Which of the films that contain zinc has the wanted ionisation energy

Out of 11 films that contain zinc, we want the one with an ionisation energy of 8.31 eV, within 0.10 eV. Calculations use HISS in the unnamed code and treat one candidate at a time. Before the calculations, all structures were relaxed with a different method, HSE06.

Previous calculations have already given the band gap of all candidates, summarised below.

```
candidate	crystal structure	film	band gap (eV)
Mg2ZnCdSe4(100)	I-42m	8.9 Å	1.46
ZrZnN2(11-20)	P3m1	4.9 Å	3.20
ZnP2(100)	Pna2_1	9.2 Å	2.35
Y2ZnNiO6(11-20)	R-3	8.1 Å	2.49
Sr2ZnAsP(110)	Cmc2_1	4.1 Å	1.78
ZnCN2(110)	I-42d	12.4 Å	5.15
Zn2Cd2SeS3(11-20)	R3m	6.0 Å	3.27
ZnMoO4(110)	P2/c	7.2 Å	4.72
TiZnO3(10-11)	R-3	8.4 Å	5.33
ZnAlPS(11-20)	R3m	17.2 Å	3.00
ZnTe(11-20)	P6_422	9.2 Å	1.53
```

Earlier results for films that contain zinc show that those with a larger band gap mostly have a higher ionisation energy. We use this to decide which candidate to try next.

Starting with ZnCN2(110), we find an ionisation energy of 7.39 eV.

As the value falls short of the target, the next candidate is chosen with a larger band gap. This is TiZnO3(10-11) (5.33 eV), which yields 8.36 eV.

This is the crystal that meets the target of 8.31 eV, so the search is complete.